The question is which strain along [1-100] under uniaxial stress brings the mean nearest-neighbour distance of CdZnS2 (P3m1) to 2.396 Å, within 0.001 Å. Each run uses PBE+D3(BJ) in SIESTA. Runs can be made at -3.6, -2.4, -1.2 and 0 % and at no other settings.

The first run, at -1.2 %, gives 2.392 Å. The current value is too low. As stretching a crystal usually moves its atoms apart, the search steps to 0 % and obtains 2.396 Å. That meets the target: at 0 %, the result is 2.396 Å, against 2.396 Å, after two runs.